Task: among 9 films with (0001) faces, find one with a work function of 4.73 eV ± 0.05 eV. Each candidate is calculated separately with PBE in GPAW. The mean nearest-neighbour distance of each candidate is known from earlier calculations:

```
candidate,crystal structure,film,mean nearest-neighbour distance (Å)
Zn(0001),hcp,7.4 Å,2.656
AgAu2(0001),–,"7 Å, Au at the surface",2.931
Cu(0001),hcp,10.6 Å,2.563
MgTl2(0001),–,"7 Å, Tl at the surface",2.960
In3Cd(0001),P6_3/mmc,10.8 Å,3.292
Hf3Sb(0001),P6_3/mmc,10.3 Å,3.025
Rh2O3(0001),R-3c,4.7 Å,1.962
Ir(0001),hcp,11.1 Å,2.698
Ag(0001),hcp,7.2 Å,2.916
```

Earlier results for films with (0001) faces show that those with a larger mean nearest-neighbour distance mostly have a smaller work function. This guides the choice of candidates. First run: MgTl2(0001), giving 3.70 eV. Below the target. Next is Cu(0001), whose mean nearest-neighbour distance is smaller at 2.563 Å, with a result of 4.74 eV. The crystal fits the target 4.73 eV. The search is finished.